## A search over strain along [0001] under uniaxial stress for a target density of WS2 (R3m)

This section searches for the strain along [0001] under uniaxial stress that brings the density of WS2 (R3m) to 7.868 g/cm³, within 0.010 g/cm³. All runs use LDA in the unnamed code. Our runs are limited to the settings -1, 0, +1 and +2 %.

We start at 0 % and obtain 8.011 g/cm³.

So far the result is too high. We know that stretching a crystal usually lowers its density. This points to +2 %, which yields 7.867 g/cm³. Since the value is within the tolerance, the search ends.